## Finding the share of Bi replaced by Sb that gives Bi2Te3 (C2/m) a chosen lattice parameter c

For Bi2Te3 (C2/m), we look for the share of Bi replaced by Sb at which the lattice parameter c comes to 10.50 Å, within 0.01 Å. Each run is a calculation with PBE+D3(BJ) in GPAW. Calculations are available only at the following settings: 0, 25, 50 and 75 %.

The first run, at 75 %, gives 10.45 Å.

Since the first run already sat at one end of the range of settings and its value was too low, the remaining candidates all lie on one side of it. Of these, 50 % comes next, and it gives 10.47 Å.

The last step went the right way but not far enough, so the next run is at 25 %, further on. It gives 10.50 Å.

This lies close enough to the target, and we stop here.